Finding the biaxial strain in the plane normal to [001] that gives Al2O3 (corundum) a chosen volume per atom

Here the task is to find the biaxial strain in the plane normal to [001] that brings the volume per atom of Al2O3 (corundum) to 8.86 Å³, with a tolerance of 0.02 Å³. The runs are done with PBE in the unnamed plane-wave code. My calculations are limited to the following settings: 0, +0.75, +1.5, +2.25 and +3 %.

I begin at 0 %, which gives 8.76 Å³. The current result is too low. I use the fact that stretching a crystal usually gives it more volume, so +1.5 % is the natural next step. It gives 8.96 Å³. Drawing a straight line through the last two results, I expect the target near +0.75 %. I take the closest available setting, +0.75 %, and get 8.86 Å³. The result lies within the tolerance of the target, so I am done after three runs.